# Setting the density of YCu (CsCl type) by pressure

At what pressure does the density of YCu (CsCl type) reach 6.300 g/cm³, within 0.010 g/cm³? Calculations with SCAN in VASP answer this. Runs are possible only at 0, 1, 2, 3 and 4 GPa.

Start at 0 GPa. This gives 6.187 g/cm³. Current value: too low. Because pressure raises the density, we move to 1 GPa. Result: 6.247 g/cm³. A linear estimate from the last two points gives about 1.9 GPa. We run the closest available setting, 2 GPa, and get 6.304 g/cm³. Close enough to the target of 6.300 g/cm³. The search ends after three runs.